### Tuning the mean nearest-neighbour distance of Cd2TeSe (P-4m2) through the share of Cd replaced by Zn

To find the share of Cd replaced by Zn at which Cd2TeSe (P-4m2) attains a mean nearest-neighbour distance of 2.58 Å, within 0.01 Å, we performed a series of PET-MAD-S 1.6 calculations with UPET 0.3.1. Since runs are possible only at 0, 25, 50, 75 and 100 %, the answer is restricted to these values.

We began at 0 %, where the calculation yields 2.72 Å. With the first run at the edge of the range giving too high a value, the search could continue in one direction only, and the run at 25 % then gave 2.60 Å. Although the change went the right way, it was too small, and the next calculation was therefore made further on, at 50 %. It yields 2.58 Å. The result is thus within the tolerance, and the search concluded after three runs in total.